Among 9 crystals of space group P3m1, one is sought with a mean nearest-neighbour distance of 2.394 Å, within 0.040 Å. Since each mean nearest-neighbour distance must be calculated with PBEsol in GPAW, the candidates are taken one by one.

The table below lists the candidates together with their mean atomic mass, which is already known.

```
candidate    mean atomic mass (u)
CaPb2SbP                    121.4
Al2GaIn3Sb6                  99.9
TiAlCo8Mo2                   61.5
In3SbPN                      85.2
HgSiN2                       64.2
Zn2CdTeSe2                   88.1
In5AgAu6                    155.3
Ti2CrSiC4                    28.0
HfSi5SnC5                    41.5
```

Since earlier results for crystals of space group P3m1 show that a higher mean atomic mass mostly comes with a larger mean nearest-neighbour distance, the candidates are chosen with this in mind.

For HgSiN2, taken first, the result is 1.854 Å. Too low. We move to a higher mean atomic mass and take CaPb2SbP, whose mean atomic mass is 121.4 u. The result is 2.887 Å. From the last two results, a linear estimate places the target near a mean atomic mass of 94.1 u. Al2GaIn3Sb6, with 99.9 u, is the nearest candidate left and gives 2.704 Å. The value is above the target, which points to a lower mean atomic mass. Accordingly, In3SbPN (mean atomic mass 85.2 u) is calculated and gives 2.394 Å. With this value the target of 2.394 Å is met within the tolerance, and this crystal is taken as the one sought.